# Finding a target effective electron mass within crystals of space group Cm

The task is to find, among 11 crystals of space group Cm, a crystal whose effective electron mass is 0.77 mₑ, within 0.03 mₑ. Each candidate is calculated in turn with PBE as implemented in CP2K.

Values of the minimum direct gap are already available for all candidates from earlier calculations and are summarized in the following table.

| candidate | minimum direct gap (eV) |
|---|---|
| YScGa2N4 | 1.307 |
| Y2SiGeO7 | 4.365 |
| Ga3In2As2P3 | 0.366 |
| AlGa2P2N | 0.430 |
| ScAl4GaN6 | 3.413 |
| Ga3B3AsN5 | 0.417 |
| GeSnSb4S8 | 0.547 |
| MgCdSn2O6 | 1.151 |
| ZrTa2HgO8 | 1.736 |
| Si4SN4O | 4.879 |
| Tl6SbPO6 | 0.904 |

Among crystals of space group Cm, a larger minimum direct gap has mostly gone together with a larger effective electron mass in earlier results, and the choice of candidates is guided by this.

Starting with Ga3In2As2P3, we obtain an effective electron mass of 0.03 mₑ. This is too low, so a crystal with a larger minimum direct gap comes next: Y2SiGeO7, whose minimum direct gap is 4.365 eV. It gives 0.49 mₑ. Since the result is too low, the next candidate should have a larger minimum direct gap. We choose Si4SN4O, with 4.879 eV, and obtain 0.76 mₑ. This crystal matches the target of 0.77 mₑ within the tolerance and is the one that was looked for.